## Tuning the minimum direct gap of CaF2 (fluorite) by pressure

The task is to find the pressure at which CaF2 (fluorite) has a minimum direct gap of 7.85 eV, to within 0.05 eV. The calculations use LDA in Elk. These calculations start from structures relaxed with PBEsol. The calculations can be set up for the following settings and no others: 0, 5, 10 and 20 GPa.

Starting at 20 GPa gives 8.31 eV. The first result, taken at an end of the range, was too high. This leaves only one direction open. Running with 5 GPa gives 7.61 eV. Fitting a straight line to the last two results puts the target near 10.1 GPa. The run at 10 GPa, the nearest setting, gives 7.87 eV. The target is reached at 10 GPa, with 7.87 eV. This took three runs.

The table gives each of these runs in the order in which they were carried out.

| pressure (GPa) | minimum direct gap (eV) |
|---|---|
| 20 | 8.31 |
| 5 | 7.61 |
| 10 | 7.87 |